We sought the biaxial strain in the (0001) plane at which the volume per atom of ZrMoN2 (P-6m2) reaches 12.755 Å³ within 0.020 Å³, using PET-OMAD-S calculations in UPET. Calculations are available only at the following settings: -0.5, 0, +0.5 and +1 %.

The search started at 0 % with a result of 12.545 Å³. It is known that stretching a crystal usually gives it more volume. As the value so far was too low, the search moved to +0.5 %, where the result was 12.646 Å³.

The straight line through the last two points meets the target at roughly +1.04 %. We therefore ran +1 %, the nearest available setting, and obtained 12.747 Å³. The tolerance is thus satisfied, and the search terminates after three runs.